**Which of the films that contain tellurium has the ionisation energy we need**

Out of 12 films that contain tellurium, we want the one with an ionisation energy of 4.52 eV within 0.05 eV. The ionisation energy comes from PBE+D3 calculations in GPAW, done candidate by candidate. The crystal structures were relaxed beforehand with PBEsol, not with the method used for these values. The table below lists the band gap of each candidate, taken from earlier calculations.

\begin{tabular}{lrrr}
\hline
candidate & crystal structure & film & band gap (eV) \\
\hline
Cd3TeSeS(010) & Cm & 8.7 Å & 1.53 \\
Cd2SnTeSe2(11-20) & P-3m1 & 4.2 Å & 1.40 \\
Zn2TeS(11-20) & P3m1 & 8.1 Å & 2.02 \\
Zn3TeSe2(110) & – & 12 Å, Te at the surface & 1.50 \\
TeO2(001) & P4\_32\_12 & 9.3 Å & 2.44 \\
KAlTe2(101) & I4/mcm & 5.3 Å & 2.26 \\
BiSbTe2Se(010) & Cm & 4.2 Å & 1.18 \\
CdTe(110) & zinc blende & 11.5 Å & 1.36 \\
HgZnTe2(11-20) & P3m1 & 4.4 Å & 2.13 \\
Zn2TeSe(11-20) & P3m1 & 4.1 Å & 2.74 \\
GeTe2O6(010) & P2\_1/c & 10.3 Å & 2.45 \\
MgTe(10-10) & P6\_3mc & 7.9 Å & 2.00 \\
\hline
\end{tabular}

Earlier results tell us that for films that contain tellurium, the ionisation energy is mostly higher when the band gap is larger. That guides the choice here.

The first candidate is Cd2SnTeSe2(11-20). Its ionisation energy comes out as 5.25 eV.

Too high. The next candidate is BiSbTe2Se(010), with a smaller band gap of 1.18 eV, and it gives 4.50 eV.

That is within the tolerance, so this is the crystal we were looking for.